**Matching a target formation energy across crystals that contain tungsten**

Which of 11 crystals that contain tungsten has a formation energy of −0.651 eV/atom, within 0.020 eV/atom? We calculate the formation energy one candidate at a time with PBE+D3(BJ) in VASP 6.6.1. Previous calculations supply the volume per atom for all candidates. We list them here.

| candidate | structure | volume per atom (Å³) |
|---|---|---|
| TaVW2O11 | R3m | 15.01 |
| TaWMo2S8 | Pmm2 | 17.62 |
| WSeS | Imm2 | 18.67 |
| TaWMoS6 | Cm | 17.58 |
| W3MoSe8 | P6_3/mmc | 19.84 |
| VWS4 | P-6m2 | 16.94 |
| W2SeS3 | P2_1/m | 18.07 |
| HfW3Te2Se6 | P3m1 | 21.92 |
| WMo2Se6 | Cm | 19.76 |
| NbW3Se4S4 | Pm | 18.88 |
| W3MoTe4S4 | Pm | 21.32 |

Earlier results for crystals that contain tungsten show that those with a larger volume per atom mostly have a higher formation energy. We use this to guide the choice.

The first candidate is TaWMoS6, and its formation energy comes out as −1.039 eV/atom.

The result is too low. Next comes NbW3Se4S4, whose volume per atom is larger at 18.88 Å³, and it yields −0.811 eV/atom.

From the last two points, a straight line gave about 19.79 Å³ for the volume per atom at the target. WMo2Se6, with 19.76 Å³, was nearest among those left and gave −0.637 eV/atom.

This is the crystal we look for, and no further candidates are needed.